The ionisation energy of 10 films with (110) faces is not yet known. One with 4.53 eV, within 0.10 eV, is wanted. They are calculated one at a time with LDA in SIESTA. The geometries come from an earlier relaxation with PBEsol. The band gap of each candidate is known from earlier calculations. The table lists it.

```
candidate	crystal structure	film	band gap (eV)
ScInN2(110)	P4/mmm	9.1 Å	0.1
Mg2BeSi3N6(110)	–	10 Å, Be at the surface	2.6
Mg3ClF5(110)	–	10 Å, Cl at the surface	2.5
MgV2O6(110)	C2/m	13.0 Å	2.1
MgF2(110)	–	10 Å, F at the surface	5.7
Cs2Ga2Br3Cl3(110)	Fmm2	15.0 Å	0.9
GaSb(110)	zinc blende	13.0 Å	0.4
HfTiO4(110)	I4_1/amd	9.5 Å	3.1
MgSiN2(110)	–	10 Å, Mg at the surface	2.7
AlN(110)	rock salt	7.2 Å	0.8
```

Earlier results for films with (110) faces show that a larger band gap mostly goes with a higher ionisation energy. This guides the choice among the candidates.

The search starts with MgF2(110), whose ionisation energy is 8.97 eV.

That is too high. The next candidate has a smaller band gap. It is Cs2Ga2Br3Cl3(110), at 0.9 eV, and it gives 5.58 eV.

The result is above the target, so a crystal with a smaller band gap comes next. This is ScInN2(110), with 0.1 eV. Its result is 4.07 eV.

The linear estimate from the last two results is a band gap of about 0.3 eV. Among the remaining candidates, GaSb(110) is nearest, with 0.4 eV. The result is 4.57 eV.

This crystal is the one sought. No further candidates need checking.